**Finding the biaxial strain in the (001) plane that gives Al3Ga (C2/m) a chosen in-plane stress**

This section determines the biaxial strain in the (001) plane that brings the in-plane stress of Al3Ga (C2/m) to 3.034 GPa within 0.200 GPa. The calculations use PBE in GPAW. The setting must come from the list -3, -1.5, +1.5 and +3 %, as these are the only values at which a run is possible.

We begin at +1.5 % and obtain 1.596 GPa. The value so far is too low. Since more stretching needs more tensile stress, the next run moves to +3 %, which gives 3.011 GPa. The value falls within the tolerance, which concludes the search.